## Finding the strain along [001] under uniaxial stress at which Ti2NiIrSi2 (P2_1/m) reaches a wanted uniaxial stress

This search targets a uniaxial stress of −3.208 GPa (within 0.300 GPa) for Ti2NiIrSi2 (P2_1/m), varying the strain along [001] under uniaxial stress. All runs use PET-OMat-S in UPET 0.3.1. Runs can be performed at -1.5, -0.75, +0.75 and +1.5 %, but not at any intermediate setting.

Starting at +0.75 %, we obtain 1.550 GPa. Given that more stretching needs more tensile stress, we step from a result that is too high to −0.75 %. There we find −1.692 GPa. Fitting a straight line to the last two runs gives about −1.45 %. Running at −1.5 %, the nearest setting, yields −3.372 GPa. This matches the target of −3.208 GPa within the tolerance, so the search ends.